**Tuning the volume per atom of ReWSnSe6 (Cm) by biaxial strain in the (001) plane**

Which biaxial strain in the (001) plane gives ReWSnSe6 (Cm) a volume per atom of 20.93 Å³? The tolerance is 0.07 Å³. Runs with PBE+D3(BJ) in VASP settle this. The permitted settings are -2, -1, 0, +1 and +2 %. Runs at other settings are not possible.

The search starts at 0 %. The value there is 21.40 Å³. It is known that stretching a crystal usually gives it more volume. The value reached so far is too high. The next run therefore uses -1 %. Its result is 21.08 Å³. The last step went the right way but not far enough. The next run is further on, at -2 %. It gives 20.75 Å³. The results for -2 % and -1 % straddle 20.93 Å³. The two settings are neighbours, so no setting lies between them. Neither result is close enough. The closest setting is -1 %, with a value of 21.08 Å³. The target would be reached at about -1.5 % on a straight line.